The aim here is to find the share of Zn replaced by Mg at which ZnO (wurtzite) has a maximum gap near the Fermi level of 2.60 eV, within 0.02 eV. The maximum gap near the Fermi level was calculated with HSEsol in the unnamed plane-wave code. All structures were taken from an earlier relaxation with PBE. Runs could be performed only at 0, 5.56, 12.5 and 25 %.

The search begins at 5.56 %, with a result of 2.44 eV. This falls short of the target. A second run, at 12.5 %, is needed to see which way the value moves, and it gives 2.59 eV. With this, the target of 2.60 eV is met within the tolerance, and the search is finished after two runs.